At what thickness of a hydrogen-capped film with (11-20) faces does SiGe (R-3m) have a minimum direct gap of 1.40 eV, within 0.05 eV? PBE runs in GPAW are used to find out. At 4, 6, 7.9 and 9.9 Å a run is possible, and at no other setting.

Starting at 7.9 Å yields 1.14 eV. Too low so far. With a single point the direction is unknown, so 6 Å is tried next, giving 1.43 eV. This lies within the tolerance. Done in two runs.